Here I try to find, out of 15 crystals of space group R3, one whose density is 3.1 g/cm³ within 0.2 g/cm³. Each candidate is calculated separately with PET-OMat-S in UPET.

I already have the mean atomic mass for every candidate, as listed here.

```
candidate	mean atomic mass (u)
V2CoRuO6	35.8
Li2GeTeO6	31.0
Fe3RuC4	39.6
MgCdGePbO6	51.3
Co3RuSi3Ge	54.3
Sc2AlFeO6	26.9
MgCdGeSnO6	42.4
AlGa2As3	65.2
Al2FeBiO6	41.5
Li7NbO6	17.0
Nb2V3WC3	62.1
Fe2SnPbO6	53.4
V2IrRuO6	49.1
Li2CrGeS6	33.1
Pt3TeO6	80.9
```

Among crystals of space group R3, those with a higher mean atomic mass have mostly shown a higher density in earlier results. I relied on this when selecting candidates.

The first candidate is Pt3TeO6, with a density of 9.9 g/cm³. To bring the value down, I pick Sc2AlFeO6, with a lower mean atomic mass (26.9 u), and get 4.2 g/cm³. Too high, so next comes Li7NbO6 with a lower mean atomic mass of 17.0 u, giving 3.0 g/cm³. So this crystal is the one I was looking for, found after three runs.